Using GPAW and PBEsol, a series of runs was performed on TaSbO5 (I4mm) to locate the pressure at which its mean nearest-neighbour distance equals 1.85 Å within 0.01 Å. The available settings are limited to 0, 5, 10 and 20 GPa.

A first calculation at 0 GPa gives a value of 1.89 Å.

The result up to this point is too high. Given that pressure usually brings the atoms closer together, the setting 10 GPa is taken next, and it gives 1.85 Å.

This agrees with the target of 1.85 Å within the tolerance, and the search ends after two runs.